The minimum direct gap of crystals that contain cadmium and the choice of a candidate

Which of 14 crystals that contain cadmium has a minimum direct gap of 0.43 eV, within 0.10 eV? The minimum direct gap is calculated with HSE06 in VASP 6.6.1 for one candidate at a time. All structures used here had first been relaxed with PBEsol.

The mean atomic mass of each candidate is already known and is listed below.

| candidate | structure | mean atomic mass (u) |
|---|---|---|
| MgCd2SeS2 | I-4m2 | 65.37 |
| MgCdS2 | P4/mmm | 50.21 |
| ZnCdTeSe | P3m1 | 96.09 |
| Na2CdSnSe4 | C2/m | 74.12 |
| ZnCd2SeS2 | I-4m2 | 72.22 |
| Cd2TeSe | P3m1 | 107.85 |
| Cd2GeSnO6 | R3 | 51.22 |
| CdS | NiAs type | 72.23 |
| K2CdHgCl6 | P4/mmm | 60.39 |
| Zn2Cd2TeSe3 | Pm | 90.01 |
| Na6CdBr8 | Fm-3m | 59.31 |
| CaCdAsBr | P-6m2 | 76.83 |
| CdHg2Te3 | Imm2 | 149.40 |
| CdHgTeS | P3m1 | 118.16 |

The choice of candidates rests on earlier results for crystals that contain cadmium: in these, a higher mean atomic mass usually comes with a smaller minimum direct gap.

Cd2TeSe is taken first, with a result of 1.15 eV.

Too high a result calls for a higher mean atomic mass. The choice falls on CdHgTeS, whose mean atomic mass is 118.16 u, and it gives 0.39 eV.

This crystal is therefore the one sought, and the search ends.